The band gap of Al2InN3 (Cc) as a function of biaxial strain in the (001) plane: locating a target value

We look for the biaxial strain in the (001) plane that brings the band gap of Al2InN3 (Cc) to 2.14 eV, allowing a tolerance of 0.02 eV. The calculations use PBEsol in VASP. Since calculations could be done at -2.25, -1.5, -0.75 and 0 % only, the question must be answered among these values.

Starting at 0 %, we find 2.03 eV. The first run used a setting at the end of the available range, and its result was too low. Only settings on one side therefore remain, and the next to try is −0.75 %, which gives 2.11 eV.

Moving in the same direction again, to −1.5 %, gives 2.19 eV. The target of 2.14 eV lies between the results for −1.5 % and −0.75 %, which are neighbouring settings, but neither result is within the tolerance. The closer of the two is −0.75 %, at 2.11 eV. A straight line between them would reach the target at about −1.03 %.